## Shear modulus across elemental crystals and the search for a target value

The question here is which of 15 elemental crystals has a shear modulus of 528 GPa, within 2 GPa. The shear modulus is calculated with PBE+D3(BJ) in VASP 6.6.1, one candidate at a time. The table below lists the volume per atom for each candidate, taken from earlier calculations.

| candidate | volume per atom (Å³) |
|---|---|
| Sn (diamond) | 35.5 |
| Se (P3_221) | 24.4 |
| K (fcc) | 69.0 |
| Ge (diamond) | 23.4 |
| Sb (bcc) | 25.8 |
| Te (P3_121) | 32.0 |
| S (P3_121) | 23.8 |
| C (diamond) | 5.6 |
| Cu (fcc) | 11.4 |
| Cs (fcc) | 110.7 |
| Se (P3_121) | 24.4 |
| S (Pm-3m) | 16.5 |
| Ba (fcc) | 60.6 |
| As (C2/m) | 19.5 |
| Al (fcc) | 15.8 |

In earlier results for elemental crystals, the ones with a larger volume per atom were mostly the ones whose shear modulus was lower, and that guided the order of the search. The first candidate was Cs, with a shear modulus of 1 GPa. The result lies below the target. The next candidate was Cu, with a smaller volume per atom of 11.4 Å³, and it gave 62 GPa. Too low, so the search moved to a smaller volume per atom. The next candidate, C with 5.6 Å³, gave 528 GPa. That matches the target of 528 GPa within the tolerance, so this is the crystal I was looking for. It took three runs to find it.